Among 12 crystals with the zinc-blende structure, a crystal with a mean nearest-neighbour distance of 2.4008 Å within 0.0400 Å is sought. The mean nearest-neighbour distance is obtained for one candidate after another from LDA calculations in Quantum ESPRESSO. For all candidates, the mean atomic mass is available in advance, as given in the following table.

```
candidate  mean atomic mass (u)
GeC                       42.32
HfC                       95.25
TiC                       29.94
BeTe                      68.31
SrO                       51.81
SnP                       74.84
FeN                       34.93
ZnTe                      96.49
AlN                       20.49
HgTe                     164.09
CdTe                     120.00
InN                       64.41
```

Previous results for crystals with the zinc-blende structure suggest that a higher mean atomic mass is mostly accompanied by a larger mean nearest-neighbour distance. The next candidate is chosen on this basis.

Starting with HgTe, the calculation yields a mean nearest-neighbour distance of 2.7954 Å.

To lower the result, the next crystal has a lower mean atomic mass: CdTe, at 120.00 u. Its calculation gives 2.7767 Å.

The result lies above the target, so SnP is taken next because of its lower mean atomic mass of 74.84 u. It gives 2.6256 Å.

With the result too high, a candidate with a lower mean atomic mass is selected, namely SrO at 51.81 u. It yields 2.3719 Å.

This crystal meets the target of 2.4008 Å within the tolerance and is the one sought.